Determination of the pressure that yields a prescribed phonon-limited hole mobility at 300 K in CaSe (rock salt)

The aim is a phonon-limited hole mobility at 300 K of 75.16 cm²/(V s) for CaSe (rock salt), with a tolerance of 1.00 cm²/(V s). The required pressure is located by a series of PBEsol calculations in Quantum ESPRESSO. The mobility also draws on other calculations: HSE06 bands from VASP, and GGA electron–phonon couplings from Quantum ESPRESSO. The settings considered here are restricted to 0, 1.5, 3 and 6 GPa.

A first calculation at 1.5 GPa gives 52.03 cm²/(V s).

This value is too low, and a single run does not show in which direction to proceed, so a second run is made at 3 GPa. It gives 59.55 cm²/(V s).

A straight line through the last two runs reaches the target at about 6.1 GPa. The nearest available setting, 6 GPa, gives 75.08 cm²/(V s).

This lies within the tolerance, and the search was concluded after three runs.